We search 12 films that contain indium for a surface energy of 0.993 J/m², with a tolerance of 0.060 J/m². Candidates are calculated one by one using r2SCAN in the unnamed code. Earlier calculations give the mean nearest-neighbour distance for every candidate. These values are collected in the following table.

```
candidate	crystal structure	film	mean nearest-neighbour distance (Å)
InNi3(0001)	P6_3/mmc	4.2 Å	2.464
AlGa4InN6(010)	Cm	4.9 Å	1.874
Sc4InN5(100)	C2/m	13.8 Å	2.130
ScIn3C3(11-20)	P-6m2	5.7 Å	2.147
ScInSe2(11-20)	R3m	5.7 Å	2.640
InBSbN(11-20)	R3m	5.4 Å	1.824
GaInAs2(11-20)	P3m1	6.2 Å	2.505
La2InNi2(100)	P4/mbm	3.8 Å	2.515
In6SbAs3P2(10-10)	P31m	19.3 Å	2.596
ZnInAsTe(11-20)	R3m	4.3 Å	2.494
YInN2(110)	P4/mmm	9.5 Å	2.326
AlIn6(100)	C2/m	17.5 Å	3.097
```

For films that contain indium, earlier results link a larger mean nearest-neighbour distance to a lower surface energy in most cases. The choice of candidates follows this rule.

The search begins with In6SbAs3P2(10-10), which gives 0.558 J/m².

This is too low, so the next candidate has a smaller mean nearest-neighbour distance: ZnInAsTe(11-20), with 2.494 Å. It gives 0.372 J/m².

With ZnInAsTe(11-20) the result got worse, contrary to the rule of thumb. This shows that the mean nearest-neighbour distance is only a rough guide. We continue. We need a higher value and therefore a smaller mean nearest-neighbour distance. The next candidate, YInN2(110) (2.326 Å), yields 0.963 J/m².

The result matches the target of 0.993 J/m², so this is the crystal sought. The search ends after three runs.